## Determining the biaxial strain in its plane needed for a given film height of Re2WSe3S3 (single layer)

Our question concerns Re2WSe3S3 (single layer): for which biaxial strain in its plane is its film height equal to 3.408 Å, within a tolerance of 0.007 Å? We answer it by calculation, using VASP 6.6.1 with PBEsol. The available settings are limited to -2, -1, 0, +1 and +2 %, and the answer must be sought among these.

At 0 %, the calculated value is 3.440 Å. The value is above the target, but one run alone does not show which way to move. A second run at +2 % yields 3.370 Å. Assuming a straight line through the two most recent points, we expect the target at about +0.9 %. The run at +1 %, the nearest available setting, gives 3.405 Å. With this result the target is met within the tolerance. In total the search required three runs.